The question is which biaxial strain in the (110) plane gives GaN (rock salt) a strain normal to the plane of 0.55 %, with a tolerance of 0.07 %. HSE06 calculations in the unnamed code settle it. Only the settings -1.5, -0.75, +0.75 and +1.5 % are available for calculation, and no values in between can be run.

The search begins at −1.5 %, with a result of 0.72 %. It is known that a crystal that is stretched in a plane usually gets thinner across it. Because the current value is too high, the next run used +0.75 % and obtained −0.32 %. Since the target falls between the results at −1.5 % and +0.75 %, the next run is at −0.75 %, between them. It gives 0.35 %. No setting reaches the target. The neighbouring settings −1.5 % and −0.75 % bracket 0.55 %, but neither result is within the tolerance. The closer one is −1.5 %, at 0.72 %, and a straight line between the two results would reach the target at about −1.16 %.

The table below lists every run described above, in the order in which they were made.

```
strain (%)  normal strain (%)
−1.5                     0.72
0.75                    −0.32
−0.75                    0.35
```